## Screening crystals that contain germanium by density

Question: which of 12 crystals that contain germanium has a density of 6.133 g/cm³, within 0.200 g/cm³? We calculate the density one candidate at a time, using PBE in the unnamed plane-wave code. Known values of mean atomic mass for the candidates:

| candidate | structure | mean atomic mass (u) |
|---|---|---|
| PtGe3 | Cu3Au type | 103.24 |
| Ge3P5 | R3m | 46.59 |
| GeN | Cmmm | 43.32 |
| SiGe3O8 | C2/m | 31.16 |
| SiGe4 | Cmmm | 63.72 |
| BeGe2 | P4_2/mmc | 51.42 |
| MgGe2N3 | P-3m1 | 35.26 |
| TiTa3Ge8 | C222 | 97.65 |
| PdRuGe3 | P4/mmm | 85.08 |
| WGe5 | P4/mmm | 91.17 |
| ZnGe2 | cubic Laves | 70.21 |
| Ga2GeO2 | P4mm | 48.81 |

Among crystals that contain germanium, a higher mean atomic mass mostly goes with a higher density. This comes from earlier results. It helps us pick the next candidate.

First up is GeN, with a density of 3.882 g/cm³. The result is below the target. The next candidate should have a higher mean atomic mass. We take ZnGe2, whose mean atomic mass is 70.21 u, and get 5.838 g/cm³. Below target. The next choice is PdRuGe3, with a higher mean atomic mass of 85.08 u. Its result is 6.017 g/cm³. The result is close enough to the target. So this crystal is the one we wanted.